### The width of the top valence band of MoSe2 (2H-MoS2 type) as a function of pressure: search for the target value

Sought is the pressure at which MoSe2 (2H-MoS2 type) has a width of the top valence band of 1.33 eV, within 0.02 eV. Calculations with PBE+D3(BJ) in the unnamed code are used. Calculations can be carried out only at -2, -1, 0, 0.9, 2.1, 4.5, 9 and 15 GPa.

The calculation at 9 GPa yields 1.60 eV. Too high. A second run at 0 GPa is needed to establish the direction and gives 1.39 eV. From a straight line through the last two results, the target is expected at about −2.57 GPa. The run at −2 GPa, the nearest possible, gives 1.23 eV. Linear estimation from the last two runs gives about −0.75 GPa. The run is made at −1 GPa, the closest available, with the result 1.33 eV. With this, 1.33 eV is matched within the tolerance after four runs, and the search is closed.